Mean nearest-neighbour distance of CdSiAs2 (I-42d) as a function of shear strain between [110] and [001]

The question considered here is at which shear strain between [110] and [001] the mean nearest-neighbour distance of CdSiAs2 (I-42d) reaches 2.4595 Å, to within 0.0005 Å. It is answered by calculations with MACE-MPA-0 in MACE. It should be understood that results can be obtained solely at 0, +1.5, +3 and +4.5 %.

The initial run is made at 0 %. It gives 2.4670 Å. The next run uses +1.5 % and gives 2.4639 Å. It was chosen because the first run, at a setting at one end of the range, had given a value that was too high, which left only settings on one side. According to a straight line through the last two points, the target lies at about +3.6 %. Of the available settings, +3 % is nearest. It yields 2.4611 Å. Drawing a straight line through the two most recent results, one expects the target at roughly +3.9 %. At +4.5 %, the nearest setting to this, the value is 2.4586 Å. No available setting meets the tolerance. The results for +3 % and +4.5 %, which are neighbours, enclose the target of 2.4595 Å, and linear interpolation between them places it at about +4.0 %. The nearest result is that of +4.5 %, namely 2.4586 Å.